Which of these 15 crystals of space group Cm has a longitudinal speed of sound of 7.4 km/s, within 0.2 km/s? We calculate the longitudinal speed of sound one candidate at a time with PBE in the unnamed code.

From previous calculations we know the volume per atom for every candidate. Here they are:

| candidate | volume per atom (Å³) |
|---|---|
| ZnCd2HgSe4 | 28.29 |
| Al2Ga3InN6 | 12.03 |
| ScAlGa2N4 | 9.89 |
| Cd6TeSe2S3 | 28.81 |
| Sn4Te2SeS5 | 27.56 |
| AlGaIn2Sb4 | 33.14 |
| Al3In3Bi3AsP2 | 30.19 |
| AlInP2 | 23.43 |
| ScAlIn4N6 | 14.78 |
| W2MoN3 | 10.30 |
| K4Na2Al2AsP3 | 26.33 |
| TaNb2N3 | 10.95 |
| HfGe2SnO8 | 12.54 |
| Zn3HgTe2SeS | 27.18 |
| Sn4Se5S3 | 26.77 |

Among crystals of space group Cm, a larger volume per atom has mostly gone with a lower longitudinal speed of sound in earlier results, so that is our guide here.

1. The search opens with Zn3HgTe2SeS. Its longitudinal speed of sound is 3.6 km/s.
2. The value is too low, so we went for ScAlGa2N4, which has a smaller volume per atom of 9.89 Å³. It gives 8.2 km/s.
3. A linear estimate from the last two results points to a volume per atom near 12.90 Å³. The nearest remaining candidate is HfGe2SnO8 (12.54 Å³), which gives 6.2 km/s.
4. From the last two points, a straight line suggests a volume per atom of about 10.95 Å³. We picked TaNb2N3, the closest remaining candidate at 10.95 Å³, and got 7.9 km/s.
5. Drawing a straight line through the two latest results, the target should sit at a volume per atom of roughly 11.42 Å³. Among those left, Al2Ga3InN6 is nearest at 12.03 Å³. Its result is 7.5 km/s.

The target of 7.4 km/s is met by Al2Ga3InN6, at 7.5 km/s, and we stop there after five runs.